# Searching crystals that contain titanium for a wanted maximum zone-centre phonon frequency without LO shift

Our aim was to find a candidate among 10 crystals that contain titanium with a maximum zone-centre phonon frequency without LO shift within 10.00 cm⁻¹ of 283.01 cm⁻¹. The calculations were done one crystal at a time in UPET with PET-OMAD-S. The table below lists the mean atomic mass of each candidate, which we already know.

```
candidate,mean atomic mass (u)
Ti3Mo3Si4 (Amm2),54.4
TiZnCu2S4 (I-42m),46.1
TiAu (P4/nmm),122.4
TiCu (P4/nmm),55.7
TiAg (P4/nmm),77.9
ZrTiN2 (R-3m),41.8
Ti2IrMo (Heusler),96.0
Ti4Si3Ge (P2/m),43.5
Hf3TiNb2N6 (C2/m),71.1
Zr2TiNbSi4 (Pmmm),54.4
```

Among crystals that contain titanium, earlier results show that a lower maximum zone-centre phonon frequency without LO shift is mostly found where the mean atomic mass is higher. This guided our choice.

The first candidate is Ti2IrMo, and its maximum zone-centre phonon frequency without LO shift comes out as 261.67 cm⁻¹. That falls short of the target. Moving to a lower mean atomic mass, we tried TiAg at 77.9 u, which gives 286.74 cm⁻¹. Since this is within the tolerance of the target, we can stop here.